Which pressure gives WSe2 (P6_3/mmc) a band gap of 0.57 eV, within 0.01 eV? Calculations with LDA in GPAW will tell us. These calculations start from structures relaxed earlier with another method, namely PBE+D3(BJ). The runs available to us cover 0, 1.5, 3 and 6 GPa, and nothing in between.

We start at 0 GPa and get 0.83 eV. Look at where we started: an end of the range, and the value was already too high. Only one direction is left, so we go to 3 GPa, which gives 0.68 eV. A straight line through the last two runs hits the target at about 5.2 GPa. The nearest available setting is 6 GPa, and there we get 0.57 eV. And that does it. At 6 GPa the value is 0.57 eV, close enough to 0.57 eV, and it took three runs.

Below is every run from the steps above, kept in the order they happened.

| pressure (GPa) | band gap (eV) |
|---|---|
| 0 | 0.83 |
| 3 | 0.68 |
| 6 | 0.57 |